Looking through crystals that contain molybdenum for a given volume per atom

I am looking for a crystal among 11 crystals that contain molybdenum whose volume per atom is 14.391 Å³, within 0.200 Å³. Each candidate is calculated in turn with AM05 in SIESTA.

The candidates and their known mean atomic masses are:

\begin{tabular}{lrr}
\hline
candidate & structure & mean atomic mass (u) \\
\hline
TiAlMo2 & P4/mmm & 66.7 \\
TaMo & CsCl type & 138.4 \\
Li2ZrMoO6 & R3 & 29.7 \\
NbMoSiC & Pmn2\_1 & 57.2 \\
TaMo2 & Fmmm & 124.3 \\
TiMo3N2 & Imm2 & 60.6 \\
TiMoCN & P3m1 & 42.5 \\
TiNbMo2N4 & Pmmm & 48.6 \\
WMoN2 & P3m1 & 77.0 \\
Pt4RuMoSi6 & Pm & 95.5 \\
W2MoO9 & P-3m1 & 50.6 \\
\hline
\end{tabular}

For crystals that contain molybdenum, those whose mean atomic mass is higher have mostly had a volume per atom that is larger as well, according to earlier results. That guides which candidate comes next.

Starting with TaMo, the volume per atom is 16.346 Å³. The result is above the target. I turn to a crystal with a lower mean atomic mass, Pt4RuMoSi6 (95.5 u), which gives 14.378 Å³. This is the crystal that was looked for, so the search ends here.